**Finding the share of Al replaced by In at which Ti3AlN (Pm-3m) reaches a chosen density**

Calculations with PBE in VASP 6.6.1 are used to find out which share of Al replaced by In brings the density of Ti3AlN (Pm-3m) to 4.31 g/cm³, to within 0.09 g/cm³. It should be kept in mind that runs are possible only at 0, 25, 50, 75 and 100 %.

A first run is made at 50 %, and it gives 5.25 g/cm³. This is too high, and one run alone does not show which way to go, so a second run is made at 100 %. It gives 6.10 g/cm³. This moved away from the target, so the next run goes in the other direction, to 25 %. This gives 4.81 g/cm³. The direction was right, but the step was not large enough, so 0 % is tried next and gives 4.36 g/cm³. This meets the target of 4.31 g/cm³ within the tolerance, and the search ends.